## Crystals that contain cadmium screened for a target band gap

There are 11 crystals that contain cadmium to choose from. The aim is a band gap of 1.11 eV, within 0.09 eV. Candidates are calculated one after the other with HSE06@PBE in GPAW. The geometries were not relaxed with the same method. They had been relaxed with PBEsol in advance. The mean atomic mass requires no new calculation. The table shows it for every candidate.

```
candidate    structure  mean atomic mass (u)
HfCdO3            C2/m                    68
MgZn4Cd3O8        P3m1                    47
CdPb5S6           C2/m                   112
Mg2Cd2Te3Se       Fmm2                    92
MgCdTe2          I-42d                    98
ZnCd3S4             Cm                    66
ZnCdSi2O6           R3                    33
Zn3CdTe4            Cm                   102
Zn2CdHgS4           P1                    72
Mg3Cd5SeS7        P3m1                    59
Cd7HgS8             Cm                    78
```

Among crystals that contain cadmium, a higher mean atomic mass mostly goes with a smaller band gap. We use this to guide the search.

A first calculation, for MgCdTe2, gives a band gap of 2.34 eV.

The value is too high. A higher mean atomic mass is called for, so CdPb5S6 comes next (112 u). The result is 1.17 eV.

With this result the target is met. The search ends here.